## Finding the strain along [111] under uniaxial stress that gives SiC (zinc blende) a chosen lattice thermal conductivity at 300 K

The lattice thermal conductivity at 300 K of SiC (zinc blende) is to be brought to 492 W/(m K), within 7 W/(m K), by choosing the strain along [111] under uniaxial stress. PET-OMAD-S+D3(BJ) calculations in UPET are used. Runs can be made at -3, -1.5, 0, +1.5 and +3 % only.

At -1.5 %, the first result is 566 W/(m K). This is too high. One run does not show which way to go. A second run is made at +1.5 %. It gives 497 W/(m K). The search ends at +1.5 %. The value there is 497 W/(m K), which meets the target.